# Share of V replaced by Nb and the density of states near the Fermi level of V3Ni (Pm-3n)

The share of V replaced by Nb is sought at which the density of states near the Fermi level of V3Ni (Pm-3n) comes to 1.324 states/eV per atom, to within 0.006 states/eV per atom. Runs use PBEsol with the unnamed plane-wave code. The answer is limited to the computed settings, which are 0, 16.7, 66.7, 83.3 and 100 %.

Starting at 83.3 %, the run gives 1.193 states/eV per atom. The value lies below the target, and a probe at 100 % follows to find the direction. It returns 1.129 states/eV per atom. Drawing a straight line through the last two runs puts the target near 49 %. The closest available setting is 66.7 %, which gives 1.234 states/eV per atom. A linear estimate through the last two points gives about 38 %, so the next run is at 16.7 %. It yields 1.309 states/eV per atom. A straight line through the last two runs reaches the target at about 7 %. The nearest available setting, 0 %, gives 1.323 states/eV per atom. This is within the tolerance of the target, and the search ends after five runs.